### Screening crystals that contain oxygen for a target density

Among 12 crystals that contain oxygen, which one has a density of 2.184 g/cm³, to within 0.100 g/cm³? Candidates are calculated one after the other with MACE-MPA-0 in MACE. The mean atomic mass is already known for each candidate and is listed in the following table.

```
candidate      structure  mean atomic mass (u)
Ca2SnO4             Pbam                 37.55
AlCuO2              P4mm                 30.63
SrCu4PbO4          I-4m2                 61.30
AlGaCuO4             R3m                 32.04
ZrHfSi4Sn2O16      P-4m2                 36.48
LaCuSbO           P4/nmm                 85.05
NaInH2O2              C2                 28.64
LaCrO3              R-3c                 47.78
BaSrZrHfO6         F-43m                 59.07
Hf2Al2O7            C2/m                 47.54
TiO2              P3_221                 26.62
Ti3SnO8             C222                 32.53
```

In earlier results for crystals that contain oxygen, those with a higher mean atomic mass have mostly shown a higher density. The search makes use of this relation when selecting candidates. The search begins with Ca2SnO4. Its density is calculated to be 4.617 g/cm³. As the result is too high, a candidate with a lower mean atomic mass is taken next. For TiO2 (26.62 u), the calculation gives 2.242 g/cm³. The target of 2.184 g/cm³ is met by TiO2, which gives 2.242 g/cm³. In total, two runs were required.